We look for the pressure that brings the lattice parameter b of ZrTa7C8 (P2/m) to 3.1709 Å, within 0.0010 Å, calculating each setting with r2SCAN in VASP. Only the settings 0, 2.5, 5 and 7.5 GPa are available, so the search is limited to these values.

We start at 7.5 GPa and get 3.1559 Å. The value so far is too low. Since pressure usually shortens the lattice parameters, we move to 2.5 GPa, which gives 3.1711 Å. This meets the target of 3.1709 Å within the tolerance. The search is complete. Interpolation between the runs puts the exact value of 3.1709 Å at roughly 2.57 GPa.